## Finding the pressure that gives MgSnN2 (R3m) the wanted change in volume per atom

The question addressed here is at which pressure the change in volume per atom of MgSnN2 (R3m) reaches -6.5 %, within 0.2 %, and calculations with VASP 6.6.1 at the SCAN level are used to answer it. Only the settings 2.5, 5, 7.5 and 10 GPa are accessible to the calculations, which restricts the comparison to these points.

The first run, at 2.5 GPa, gives -1.8 %. A value that is too high at the very end of the range leaves only the settings on one side to be tried, and the search accordingly moved to 5 GPa, where the result was -3.5 %. A straight line through the last two runs reaches the target at about 9.4 GPa, and the nearest available setting, 10 GPa, gives -6.4 %. The result is therefore close enough to the target, and the search concluded after three runs.

All of the runs mentioned in this section appear in the table below, listed in the order they were performed.

| pressure (GPa) | change in volume (%) |
|---|---|
| 2.5 | -1.8 |
| 5 | -3.5 |
| 10 | -6.4 |